# Finding the strain along [100] under uniaxial stress that gives a target mean nearest-neighbour distance for SrTi2PbO6 (I4mm)

Calculations with PBE in Quantum ESPRESSO were used to find the strain along [100] under uniaxial stress at which the mean nearest-neighbour distance of SrTi2PbO6 (I4mm) is 1.9994 Å, within 0.0010 Å. There are no runs outside -1.5, -0.75, 0, +0.75 and +1.5 %, so intermediate settings cannot be checked.

At 0 % the result is 2.0111 Å.

The value so far is too high. Since stretching a crystal usually moves its atoms apart, the next setting to try is -1.5 %, which gives 1.9994 Å. The target was 1.9994 Å, and this result is within the tolerance, which ends the search.